The aim is to find the pressure that brings the volume per atom of ZrTi6TaSi8 (Pmm2) to 14.15 Å³ within 0.07 Å³, using PBEsol calculations performed in VASP 6.6.1. The available runs are restricted to the settings 0, 4, 8 and 12 GPa.

At 0 GPa, the first run yields 14.73 Å³. As the current value is too high and pressure lowers the volume per atom, the search moves to 4 GPa. The result there is 14.33 Å³. Moving further in the same direction, to 12 GPa, gives 13.69 Å³, since the previous step was insufficient. The last two results, joined by a straight line, reach the target at roughly 6.2 GPa. At 8 GPa, the nearest available setting, the result is 13.99 Å³. The results for 4 GPa and 8 GPa enclose the target of 14.15 Å³, but both miss it by more than the tolerance, and no other setting lies between them. The best available result is 13.99 Å³, for 8 GPa. A linear estimate puts the target at about 6.1 GPa.